## Bulk modulus of AlP (zinc blende) as a function of pressure

The question here is at which pressure the bulk modulus of AlP (zinc blende) reaches 93 GPa, within 1 GPa. We answer it with calculations using PBEsol in VASP 6.6.1. Results can be looked up for the settings 0, 1.5, 3 and 6 GPa, but not for any intermediate setting.

At 0 GPa, the first run gives 87 GPa. With the first run at the edge of the range and its value too low, there is just one direction left. We continue with 3 GPa and obtain 99 GPa. A linear estimate from the last two runs puts the target near 1.5 GPa. We use the closest available setting, 1.5 GPa, and get 93 GPa. The result lies within the tolerance, and no further runs are needed.